# Finding the biaxial strain in the (010) plane that gives GeSnSb2Te5 (Cm) a chosen density

The question here is at which biaxial strain in the (010) plane the density of GeSnSb2Te5 (Cm) reaches 6.301 g/cm³, within 0.020 g/cm³. We answer it with LDA calculations in CP2K 2026.2. Keep in mind that runs are possible only at -1, 0, +1 and +2 %, and at no other setting.

A first run at −1 % gives 6.540 g/cm³. The value so far is too high. We know that stretching a crystal usually lowers its density, so the next setting should be on the side this points to. That is 0 %, and it gives 6.415 g/cm³. From the last two runs, a linear estimate says about +0.9 %. We go to +1 %, as close as we can get, and the result is 6.293 g/cm³. This is close enough to 6.301 g/cm³, and we can stop after three runs.